**Finding the strain along [100] under uniaxial stress that gives Ta3W2 (Fmmm) a chosen volume per atom**

This section searches for the strain along [100] under uniaxial stress that gives Ta3W2 (Fmmm) a volume per atom of 16.71 Å³, within 0.01 Å³, using PET-OMAD-S in UPET. The available settings are -3, -2, -1 and 0 %. Calculations at any other setting cannot be requested.

Our first setting is 0 %. The result is 16.82 Å³.

So far the result is too high, and stretching a crystal usually gives it more volume. The search therefore moves to -2 %, on the side that corrects this, and obtains 16.73 Å³.

Still short of the target after a step in the right direction, we go on to -3 %. The result is 16.68 Å³.

No available setting meets the tolerance. The neighbouring settings -3 % and -2 % bracket the target of 16.71 Å³, yet both miss it. Of these, -2 % comes closest with 16.73 Å³. Interpolating linearly between their results puts the target at about -2.4 %.